Calculations with r2SCAN in VASP 6.6.1 are used to identify the pressure that brings the density of Ti2AlAuO6 (P4/mmm) to 6.549 g/cm³, within 0.020 g/cm³. Results can be obtained at 0, 3, 6, 9 and 12 GPa, and at no other settings.

The search begins at 0 GPa, where the result is 6.262 g/cm³. It is known that pressure raises the density. As the value at this stage is too low, the search proceeds to 3 GPa, which gives 6.358 g/cm³. A linear estimate based on the last two results places the target near 9.0 GPa. The run is therefore made at 9 GPa, the closest available setting, and yields 6.536 g/cm³. The target is thereby reached within the tolerance, and the search closes after three runs.